For ZrNi (Cmcm), the volume per atom should come to 15.685 Å³, within 0.070 Å³, and the task is to find the pressure that does this. Calculations are made with PBEsol in VASP 6.6.1. For reference, the settings that can be run are 0, 5, 10 and 15 GPa. Values in between cannot be computed directly.

Starting at 15 GPa, the calculation gives 14.843 Å³. The value so far is too low. Since pressure lowers the volume per atom, the next run moves to 10 GPa, which gives 15.227 Å³. A straight line through the last two runs reaches the target at about 4.0 GPa. The nearest available setting is 5 GPa, which gives 15.661 Å³. The target of 15.685 Å³ is now met within the tolerance, so the search ends after three runs.